Target: an effective electron mass of 0.58 mₑ, within 0.03 mₑ. Candidates: 12 crystals of space group I4/mmm. Method: GLLB-SC in GPAW, one calculation per candidate. The geometries come from an earlier relaxation with PBEsol.

Earlier calculations already give the minimum direct gap of each candidate:

```
candidate,minimum direct gap (eV)
Ba2SnO4,5.6
BaO2,5.4
CaC2,3.9
Mg3Br4F2,6.8
Bi2SO2,2.6
Bi2SeO2,2.5
Sr2ZnN2,2.4
Cs2HgO2,4.6
Mg2ZnO3,5.3
Ca4Sb2O,2.4
Cd3Br4F2,3.5
Rb2HgO2,4.7
```

Previous results for crystals of space group I4/mmm point to a simple pattern. Where the minimum direct gap is larger, the effective electron mass is mostly larger as well, and the search follows that.

Candidate one is Cd3Br4F2, and it gives 0.31 mₑ.

Since the value falls short, we turn to BaO2, with a larger minimum direct gap of 5.4 eV. The result is 0.56 mₑ.

This crystal meets the target, so the search is done.